Search among 8 crystals that contain gallium for a minimum direct gap of 0.5 eV, within 0.1 eV. Method: r2SCAN+rVV10 in VASP, one candidate per run. The crystal structures were relaxed beforehand with PBEsol.

Known mean atomic mass for all candidates:

| candidate | mean atomic mass (u) |
|---|---|
| NbGaO4 (I-4m2) | 37.77 |
| AlGaIn2N4 (Pm) | 47.80 |
| Al4GaSb5 (Imm2) | 78.65 |
| Al2GaN3 (P6_3mc) | 27.62 |
| Al2Ga2GeO8 (C2/m) | 30.31 |
| BaGa2SnO6 (R32) | 49.15 |
| GaB2PN2 (P3m1) | 25.06 |
| Ga3Sb2P (I-4m2) | 80.61 |

The choice relies on earlier results for crystals that contain gallium: where the mean atomic mass is higher, the minimum direct gap is mostly smaller.

The search begins with AlGaIn2N4, which gives 0.9 eV.

A candidate with a higher mean atomic mass should bring the value down. The next one is BaGa2SnO6, whose mean atomic mass is 49.15 u, and it gives 0.4 eV.

This is the crystal that was sought. The search ends.